# Finding a crystal with a wanted effective electron mass among crystals that contain magnesium

We searched 9 crystals that contain magnesium for an effective electron mass of 0.26 mₑ within 0.02 mₑ, calculating one candidate at a time with rSCAN in VASP 6.6.1. Below are the band gaps of the candidates, as found in earlier calculations.

```
candidate             band gap (eV)
MgZnSeS (P3m1)                  2.5
Mg2Sc2GaInC4 (I-42m)            0.8
MgZnW2O8 (P2)                   3.4
MgPbP2 (I-42d)                  0.7
MgCd4Se5 (I-4m2)                1.3
MgZnAl4O8 (F-43m)               5.3
MgAg2C2O6 (R-3)                 1.9
MgZnTe2O8 (P2)                  2.1
MgZn3Se2S2 (P3m1)               2.1
```

Earlier results show that, for crystals that contain magnesium, the effective electron mass is mostly larger when the band gap is larger. This guides which candidate comes next.

The first candidate is MgZnTe2O8, with an effective electron mass of 0.32 mₑ. Too high. Next is MgAg2C2O6, with the smaller band gap of 1.9 eV, giving 0.59 mₑ. With MgAg2C2O6, the value went the wrong way, which shows that the band gap is not the only factor. We go on. Since the value is too high, we pick Mg2Sc2GaInC4 with its smaller band gap (0.8 eV) and obtain 0.26 mₑ. The target, 0.26 mₑ, is met within tolerance, so the search ends with this crystal after three runs.